The aim is to find the pressure that brings the lattice parameter c of Te (P3_121) to 5.9468 Å, within a tolerance of 0.0008 Å. The calculations are carried out with r2SCAN+D3(BJ) in VASP. No settings other than 0, 0.5, 1, 1.5 and 2 GPa could be computed in this series.

At 1 GPa, the result was 5.9512 Å.

The value exceeds the target, and one run alone does not indicate the direction. A second run at 0.5 GPa gave 5.9468 Å. The target is thus met within the tolerance, and the search concludes.